For AgBr (rock salt), the mean nearest-neighbour distance is to be brought to 2.894 Å, within 0.001 Å, by choosing the biaxial strain in the (111) plane. Calculations with r2SCAN in VASP at different settings settle the question. Calculations are available only at -1, -0.5, 0, +0.5 and +1 %, so the answer has to be chosen from among these settings.

The search opens with a run at -0.5 %, which gives 2.889 Å. We know that stretching a crystal usually moves its atoms apart. With the value so far too low, this tells us to continue with 0 %, and that run yields 2.892 Å. Taking the last two runs as points on a straight line puts the target at roughly +0.33 %. Running at +0.5 %, as near to that as the settings allow, gives 2.894 Å. This is within the tolerance, so the search ends here after three runs.